The target is a pressure of 13 GPa for NbAs (I4_1md), with a tolerance of 3 GPa. The isotropic strain is varied between runs, each calculated with PBE in the unnamed plane-wave code. At settings other than -5.84, -2.35, +0.15, +0.95, +1.79 and +4.36 %, no runs could be done.

The first run, at +4.36 %, gives -16 GPa. It is known that compressing the lattice raises the pressure. With the current value too low, the search therefore moves to +1.79 %, where the result is -8 GPa.

By a linear estimate based on the last two runs, the target lies at about -4.96 %. The next run is therefore at -5.84 %, with the result 44 GPa. A straight line through the last two runs reaches the target at about -1.29 %. The nearest available setting is -2.35 %, which gives 14 GPa. This lies within the tolerance, and the search ends after four runs.

The runs described above are listed below in the order in which they were carried out.

```
strain (%)  pressure (GPa)
4.36                   -16
1.79                    -8
-5.84                   44
-2.35                   14
```